Finding a given effective hole mass within crystals of three elements

Which of 15 crystals of three elements has an effective hole mass of 1.121 mₑ, within 0.060 mₑ? The effective hole mass is calculated with GLLB-SC in GPAW 26.7.0, one candidate at a time. All calculations use structures previously relaxed with PBEsol. For each candidate, the minimum direct gap from earlier calculations is as follows:

| candidate | minimum direct gap (eV) |
|---|---|
| LiHS (Pmc2_1) | 5.9 |
| Mg5ZnO6 (C2/m) | 6.6 |
| Al2SbAs (Pmn2_1) | 1.6 |
| SrZn2P2 (P-3m1) | 1.5 |
| Ga6AsP5 (P-4m2) | 2.4 |
| AgHS (Pmc2_1) | 2.3 |
| Si2PbN4 (Imma) | 1.1 |
| Ca4Sb2O (I4/mmm) | 2.4 |
| Al2GaSb3 (P3m1) | 1.0 |
| Mg3SbP (P3m1) | 2.0 |
| ScAuO2 (P6_3/mmc) | 3.7 |
| CdZnS2 (P-4m2) | 2.8 |
| GaBP2 (P-4m2) | 1.1 |
| ZrSn3S8 (R-3m) | 1.8 |
| LiCoO2 (R-3m) | 2.6 |

For crystals of three elements, earlier results show minimum direct gap and effective hole mass mostly rising together. A larger minimum direct gap therefore points to a larger effective hole mass. The search starts with Al2GaSb3, which gives 0.142 mₑ. Below the target. Next is CdZnS2, whose minimum direct gap is larger at 2.8 eV, giving 0.402 mₑ. Too low, so the search moves to a larger minimum direct gap and takes LiHS (5.9 eV), which yields 1.102 mₑ. That matches the target of 1.121 mₑ, so this is the crystal sought. The search ends after three runs.